Searching crystals of space group P4/nmm for a given Fermi velocity

Which of 10 crystals of space group P4/nmm has a Fermi velocity of 3.358 ×10⁵ m/s, within 0.060 ×10⁵ m/s? I calculate the Fermi velocity with PBE in Quantum ESPRESSO, one candidate at a time.

From earlier calculations I already know the mean nearest-neighbour distance of each candidate:

\begin{tabular}{lr}
\hline
candidate & mean nearest-neighbour distance (Å) \\
\hline
HfCd & 3.073 \\
TiCd & 2.873 \\
AuPd & 2.822 \\
AlCu & 2.559 \\
CoAg & 2.570 \\
ZrAg & 2.928 \\
NiPt & 2.545 \\
ZrCd & 3.119 \\
NiRu & 2.551 \\
TiAg & 2.853 \\
\hline
\end{tabular}

Among crystals of space group P4/nmm, a larger mean nearest-neighbour distance mostly goes with a higher Fermi velocity, as earlier results show. This tells me which candidate to try.

I start with NiPt, whose Fermi velocity comes out as 2.786 ×10⁵ m/s. The result lies below the target. Next I take CoAg, with a larger mean nearest-neighbour distance of 2.570 Å, and obtain 3.736 ×10⁵ m/s. Too high, so the next candidate should have a smaller mean nearest-neighbour distance. I pick NiRu, with 2.551 Å, which gives 3.341 ×10⁵ m/s. This candidate is the one I wanted, found after three runs.